To find the pressure at which the density of CdC6 (P6/mmm) comes to 2.34 g/cm³ within 0.05 g/cm³, we ran PBE calculations in VASP. The possible settings were 0, 1.5, 3, 4.5 and 6 GPa, and runs were restricted to these.

The first run, at 6 GPa, gave 3.33 g/cm³. Because pressure raises the density and the last result was too high, the next setting followed directly: 3 GPa. Its run gave 3.05 g/cm³. This moved toward the target without reaching it, so we continued to 1.5 GPa. The result was 2.84 g/cm³. Still short of the target, though moving the right way. We went on to 0 GPa, which gave 2.32 g/cm³. This was within the tolerance, so the search ended after four runs. Exactly 2.34 g/cm³ would lie at about 0.06 GPa, interpolated between the runs.